Which of 10 films that contain tellurium has a minimum direct gap of 1.89 eV, to within 0.05 eV? The minimum direct gap is calculated with LDA in Quantum ESPRESSO, one candidate at a time.

Each candidate has a known mean nearest-neighbour distance from earlier calculations. They are as follows.

| candidate | crystal structure | film | mean nearest-neighbour distance (Å) |
|---|---|---|---|
| Cs2TeCl6(111) | Fm-3m | 5.8 Å | 2.74 |
| ZnHgTeSe(11-20) | R3m | 6.4 Å | 2.50 |
| Cd2TeSe(11-20) | P3m1 | 8.8 Å | 2.61 |
| Y2Ni2SiTe(11-20) | R3m | 8.6 Å | 2.46 |
| CdTe(110) | zinc blende | 4.5 Å | 2.71 |
| Cd5Te4S(11-20) | R3m | 4.5 Å | 2.63 |
| ZnCd2Te2S(010) | Imm2 | 4.3 Å | 2.50 |
| Zn3Hg2Te4Se(010) | Imm2 | 4.3 Å | 2.55 |
| Hg3TeS2(11-20) | P3m1 | 6.4 Å | 2.52 |
| Pb2TeSe(11-20) | R-3m | 4.4 Å | 2.84 |

Earlier results for films that contain tellurium show that those with a larger mean nearest-neighbour distance mostly have a larger minimum direct gap. This guides the choice here, though the rule is drawn from films that contain tellurium only. Starting with ZnHgTeSe(11-20), the result is 1.12 eV. That is too low, so next comes a crystal with a larger mean nearest-neighbour distance: Cd5Te4S(11-20), at 2.63 Å. It gives 1.91 eV. This is the crystal that was looked for, so the search ends here.